### A search among crystals that contain indium for a crystal with a given band gap

The question is which of 13 crystals that contain indium has a band gap of 0.659 eV, within 0.060 eV. We calculate the band gap for one candidate at a time, with PBE in CP2K 2026.2. The calculations used structures that had first been relaxed with r2SCAN.

The table below lists the mean atomic mass of each candidate, which is already known.

| candidate | mean atomic mass (u) |
|---|---|
| GaInTe3 (P6_3/mmc) | 113.5 |
| AlIn2N3 (C2/m) | 49.8 |
| GaInSb2 (R3m) | 107.0 |
| InSn (P3m1) | 116.8 |
| GaInTl2Se4 (I-42m) | 113.6 |
| GaIn2S3 (Immm) | 65.9 |
| AlGaIn6Te8 (Amm2) | 112.9 |
| InCuPd2 (P-6m2) | 97.8 |
| Al3InO6 (R3) | 29.2 |
| AlGaIn2S6 (P1) | 51.9 |
| Al2In3BN6 (P3m1) | 41.1 |
| Al2InBN4 (P3m1) | 29.5 |
| InCuSn2 (P-6m2) | 103.9 |

To guide the choice, we rely on a trend seen in earlier results for crystals that contain indium: where the mean atomic mass is higher, the band gap is mostly smaller.

The first candidate is AlGaIn6Te8. Its band gap comes out as 0.172 eV. The result is below the target. We therefore choose a candidate with a lower mean atomic mass, namely InCuPd2 (97.8 u), and obtain 0.000 eV. Against expectation, the value for InCuPd2 moved away from the target. We keep in mind that the mean atomic mass is only a rough guide and carry on. Since we are below the target, we move to a lower mean atomic mass. GaIn2S3, at 65.9 u, gives 0.000 eV. Since we are below the target, we move to a lower mean atomic mass. Al2In3BN6, at 41.1 u, gives 0.640 eV. Hence this crystal is the one we set out to find, and the search ends.